## Which of the crystals of three elements has the required volume per atom

In this exercise, the volume per atom of 13 crystals of three elements is calculated candidate by candidate with PBEsol in VASP, until one is found at 14.143 Å³ within 0.200 Å³. The known values of the mean atomic mass for the candidates are given in the following table.

| candidate | mean atomic mass (u) |
|---|---|
| Ru6WMo (P-6m2) | 110.8 |
| Ni2HgSn (P-6m2) | 109.2 |
| In5As2P3 (I-4m2) | 81.7 |
| ZnAu5Pt6 (P-6m2) | 185.1 |
| LiAu2F6 (P321) | 57.2 |
| MnGaPt2 (Heusler) | 128.7 |
| Co3Ni2Si10 (Immm) | 38.3 |
| HfSnO3 (P4mm) | 69.0 |
| Co8SiGe3 (Imm2) | 59.8 |
| CdSnO3 (R-3) | 55.8 |
| NbWC2 (Pmm2) | 75.2 |
| MgZnO2 (Ima2) | 30.4 |
| Co3Pd3Sb2 (P4mm) | 92.4 |

Among crystals of three elements, a higher mean atomic mass has mostly gone together with a larger volume per atom in earlier results. We use this tendency to choose among the candidates.

The first candidate is MgZnO2. Its volume per atom comes out as 11.855 Å³.

This is too low, so a crystal with a higher mean atomic mass is taken next: CdSnO3, with a mean atomic mass of 55.8 u. It gives 13.062 Å³.

Assuming a straight-line relation between the last two results, we arrive at a mean atomic mass of about 78.5 u. Taking In5As2P3, at 81.7 u the nearest remaining, we find 26.501 Å³.

From a linear estimate based on the last two results, the target should lie at a mean atomic mass of about 57.9 u. The nearest candidate left is LiAu2F6 (57.2 u), which gives 14.187 Å³.

The result matches the target of 14.143 Å³ within the tolerance, so this is the crystal we were looking for.